Which biaxial strain in the (0001) plane gives BiSb3Te6 (R3m) a volume per atom of 31.98 Å³, within 0.03 Å³? Each run is a PBE+D3(BJ) calculation in VASP 6.6.1. Runs are limited to -0.75, 0, +0.75 and +1.5 %.

The first run, at -0.75 %, gives 31.79 Å³.

The last result is too low, and stretching a crystal usually gives it more volume. The next run therefore uses 0 % and gives 31.99 Å³.

That is near enough to 31.98 Å³, so the search ends after two runs.